# The pressure that gives RbGaCuAs2 (P-4m2) a chosen lattice parameter a

This search looks for the pressure that brings the lattice parameter a of RbGaCuAs2 (P-4m2) to 3.7835 Å. A deviation of up to 0.0100 Å is accepted. All runs use PET-MAD-S 1.6 in UPET 0.3.1. Calculations could be carried out at 0, 2, 4, 6 and 8 GPa and at no other settings.

A first calculation at 8 GPa returns 3.6929 Å.

The value obtained so far is too low. Since pressure usually shortens the lattice parameters, the search moves to 6 GPa. This run gives 3.7365 Å.

By a linear estimate, the target lies at roughly 3.8 GPa. The run is made at 4 GPa, the nearest available setting. It returns 3.7889 Å.

This value meets the target of 3.7835 Å within the tolerance. The search is complete.